Target: volume per atom of Ta2CS (R-3m) equal to 13.457 Å³, within 0.030 Å³. The biaxial strain in the (10-10) plane needed is found from r2SCAN calculations in the unnamed plane-wave code. Only the settings -3.6, -2.4, -1.2 and 0 % are available for calculation.

A first run at 0 % gives 13.822 Å³. Because stretching a crystal usually gives it more volume, and the value obtained so far is too high, the search was moved to −2.4 %. This run gave 13.446 Å³. This is within the tolerance, and the search ends. Interpolation between the runs puts the exact value of 13.457 Å³ at about −2.33 %.